At what share of Ga replaced by Al does Ga3In2As5 (C2) have a density of 4.883 g/cm³, within 0.040 g/cm³? Calculations with PBEsol in VASP 6.6.1 answer this. Of all possible settings, only 0, 33.3, 66.7 and 100 % are covered by calculations.

A first calculation at 100 % returns 4.582 g/cm³. Too low a value at the very first setting, which lies at one end of the range, leaves settings on one side only. Of these, 33.3 % is tried next and gives 5.165 g/cm³. On a straight line through the previous two results the target falls at about 66 %. Running at 66.7 %, the nearest setting, gives 4.873 g/cm³. With that, the result lies within the tolerance, and the search stops after three runs.